**Finding the biaxial strain in the (100) plane that sets the in-plane stress of Ti2Al3Ru3 (P-4m2)**

For Ti2Al3Ru3 (P-4m2) we seek the biaxial strain in the (100) plane that brings its in-plane stress to -0.855 GPa, allowing a tolerance of 0.200 GPa. The calculations are run with PET-OMat-S in UPET. We are restricted to the settings -1.6, -0.8, +0.8 and +1.6 %, since runs are possible at these and at no others.

A first calculation at +1.6 % yields 1.776 GPa. Our value is too high at this stage. Since more stretching needs more tensile stress, the next setting to try is +0.8 %, and it gives 0.943 GPa.

Drawing a straight line through the two most recent results, we expect the target near -0.93 %. We therefore run at -0.8 %, the closest setting to hand, and obtain -0.901 GPa. The value is now close enough to -0.855 GPa, and no further runs are needed.